At which pressure does the density of TaVO5 (Pm) reach 5.885 g/cm³, within 0.020 g/cm³? We answer this with PET-OMat-S calculations in UPET. The calculations can be run at 0, 1.5, 3, 4.5 and 6 GPa and at no other settings.

The search begins at 0 GPa, with a result of 5.696 g/cm³. Pressure raises the density. With the value so far too low, the search continues at 1.5 GPa, which yields 5.775 g/cm³. From a linear estimate the target lies at about 3.6 GPa. Running at the nearest setting, 3 GPa, yields 5.886 g/cm³. With this result inside the tolerance, the search is complete.